At which thickness of a film with (100) faces does the surface energy of Al2GaAsN2 (I-4m2) reach 1.014 J/m², within 0.010 J/m²? Calculations with PET-OMat-S in UPET answer this. Runs could be performed at 5.1, 6.8, 8.4 and 10.1 Å and at no other settings.

A first calculation at 6.8 Å gives 0.821 J/m². With the result too low and no direction yet known, a second run is made at 10.1 Å, giving 0.711 J/m².

On the opposite side, at 5.1 Å, the value becomes 1.011 J/m², the previous step having gone the wrong way. The result falls within the tolerance, which concluded the search.